Exercise: at which biaxial strain in the (0001) plane does the density of Si3Ge4 (R3m) reach 4.012 g/cm³, within 0.020 g/cm³? We answer this with PBE calculations in CP2K. Consider only -3.6, -2.4, -1.2 and 0 %, since runs at any other setting are not possible here.

Start with -1.2 %. The result is 4.053 g/cm³.

The value so far is too high. Since stretching a crystal usually lowers its density, the next setting is 0 %. It gives 3.974 g/cm³. No available setting meets the tolerance. The target 4.012 g/cm³ falls between the results for -1.2 % and 0 %, which are adjacent settings. The closest result is 3.974 g/cm³, at 0 %. A straight line between the two results gives about -0.6 % for the target.